On the share of Br replaced by Cl required for a given mean nearest-neighbour distance of BiBrO (P4/nmm)

For BiBrO (P4/nmm), the share of Br replaced by Cl is sought at which the mean nearest-neighbour distance comes to 2.620 Å, within 0.002 Å. Each run is a calculation with PBE+D3(BJ) in VASP 6.6.1. The set of settings at which calculations were possible is limited to 0, 25, 50, 75 and 100 %.

At 25 %, the initial run yields 2.608 Å.

Being too low, the first value calls for a second run, since the appropriate direction cannot be inferred from one result. At 0 %, the value is 2.620 Å.

The target is thus reached within the tolerance, and the search ends here.